Finding the right biaxial strain in the (0001) plane for the density of Zn2GaCuSe4 (R3m)

For Zn2GaCuSe4 (R3m), we want a density of 5.395 g/cm³ (within 0.010 g/cm³) and ask which biaxial strain in the (0001) plane gives it. Calculations with LDA in CP2K 2026.2 were used to find out. The calculations could be done at -1, 0, +1 and +2 % only.

At 0 %, the result is 5.526 g/cm³.

Since stretching a crystal usually lowers its density and our value was too high, it made sense to try +1 % next. That run gave 5.458 g/cm³.

From a straight line through the last two runs we expect the target at about +1.9 %. The nearest setting is +2 %, giving 5.390 g/cm³.

That is within the tolerance, so the search stops here.